**On the biaxial strain in the (100) plane required for a given density of InSb (Immm)**

This problem asks for the biaxial strain in the (100) plane that brings the density of InSb (Immm) to 7.42 g/cm³, within 0.01 g/cm³. Each run is a PBEsol calculation in VASP 6.6.1. A run may be performed at each of the settings -1.5, -1, -0.5 and 0 %, but at no other setting.

The first run, at 0 %, gives 7.36 g/cm³. It is known that stretching a crystal usually lowers its density. As the value so far is too low, the next setting lies on the side this indicates, and the run at −1 % gives 7.46 g/cm³. The straight line through the two most recent results meets the target at roughly −0.60 %. At −0.5 %, the nearest setting available, the result is 7.42 g/cm³. The target is thus met within the tolerance, and the search concludes after three runs.